We look for the number of layers at which WSe2 (R3m) has a band gap of 1.62 eV, within 0.03 eV, and run PBEsol calculations in FLEUR MaX-R8.1 to find it. We take the structures from an earlier relaxation with rev-vdW-DF2. Only 1, 2, 3 and 5 layers are available as settings for the runs.

The first run, at 3 layers, gives 1.18 eV. This is too low, and one run does not show which way to go, so we try 5 layers next. It gives 1.03 eV. Since that step goes the wrong way, we try 2 layers, on the other side, which gives 1.36 eV. Since the last step helps but is too small, we go on to 1 layer and obtain 1.62 eV. The result falls within the tolerance, and we stop after four runs.